Finding a crystal with a given effective hole mass among crystals that contain gallium

We are looking for an effective hole mass of 0.21 mₑ, within 0.02 mₑ, among 11 crystals that contain gallium. The effective hole mass is calculated for one crystal at a time, with PBEsol in VASP. We start from the band gap of the candidates, which earlier calculations provide:

\begin{tabular}{lr}
\hline
candidate & band gap (eV) \\
\hline
AlGaCu2Se2S2 (C2) & 0.885 \\
Al2GaAs3 (Cc) & 1.343 \\
YGaO3 (Pnma) & 3.979 \\
Ga5AsP4 (R3m) & 1.240 \\
AlGaO3 (R-3c) & 2.991 \\
Al2Ga4As5P (P3m1) & 0.745 \\
Ga3P2N (Cc) & 1.073 \\
Al2Ga6As7P (P3m1) & 0.623 \\
AlGa4P5 (I-4) & 1.482 \\
Ca3Ga3Ge2SnH3 (R3) & 0.354 \\
ScAlGaInAs4 (Pm) & 0.583 \\
\hline
\end{tabular}

This trend holds for crystals that contain gallium in earlier results: a larger band gap mostly comes with a larger effective hole mass. It helps us decide which candidate to try.

1. Starting with Ga3P2N, we get 0.27 mₑ.
2. Too high a result points to a smaller band gap, and AlGaCu2Se2S2, at 0.885 eV, is calculated next, yielding 0.37 mₑ.
3. This time the rule of thumb failed: AlGaCu2Se2S2 took us further from the target. The band gap alone does not decide the outcome. Since the result exceeds the target, the next candidate has a smaller band gap. This is Ca3Ga3Ge2SnH3 (0.354 eV), which gives 0.20 mₑ.

This crystal fits the target, and the search is done.